At which biaxial strain in its plane does the mean nearest-neighbour distance of NbMoS4 (single layer) come to 2.385 Å, within 0.001 Å? We find out with LDA in GPAW. We restrict the search to the settings we can compute, which are -2, -1, 0, +1 and +2 %.

Run one uses 0 % and yields 2.394 Å. Our current result is too high. Because stretching a crystal usually moves its atoms apart, we choose -1 % next. That run gives 2.389 Å. Fit a straight line to the last two points. It predicts the target at about -1.8 %. At -2 %, the nearest setting, we obtain 2.385 Å. The result is within the tolerance, so no further run is needed.